Finding the pressure that gives AlIn3B2N6 (Cm) the density we want

The question was at which pressure the density of AlIn3B2N6 (Cm) reaches 5.971 g/cm³, within 0.020 g/cm³. I answered it with r2SCAN calculations in VASP. The setup allows runs at 0, 2.5, 5 and 10 GPa, but not at any other setting.

First I tried 0 GPa and got 5.923 g/cm³.

With the current value too low, and given that pressure raises the density, the sensible next step was 2.5 GPa. It produced 6.011 g/cm³. Neither of the adjacent settings 0 GPa and 2.5 GPa gets within the tolerance, although 5.971 g/cm³ lies between what they give. The best of them is 2.5 GPa, with 6.011 g/cm³. By linear interpolation the target would be reached at about 1.4 GPa, which is not one of the available settings.